This part searches for a value of the biaxial strain in the (11-20) plane that brings the Fermi velocity of HfWC2 (R-3m) to 6.39 ×10⁵ m/s. Results within 0.02 ×10⁵ m/s count as a match. The method is r2SCAN, and the program is VASP. Results can be computed for -1.2, 0, +1.2 and +2.4 %, but not for any other setting.

I started at −1.2 %. This gives 6.49 ×10⁵ m/s.

A value above the target at the end of the range leaves only one direction open. The run with 0 % comes next and gives 6.42 ×10⁵ m/s.

The last change helped, but the target is still not met. The next setting, +1.2 %, goes further in the same direction. It gives 6.33 ×10⁵ m/s.

Between 0 % and +1.2 % there is no further setting. The target of 6.39 ×10⁵ m/s lies between their two results. Still, both are outside the tolerance. Of the two, 0 % comes closest with 6.42 ×10⁵ m/s. A linear estimate gives about +0.4 % for the target.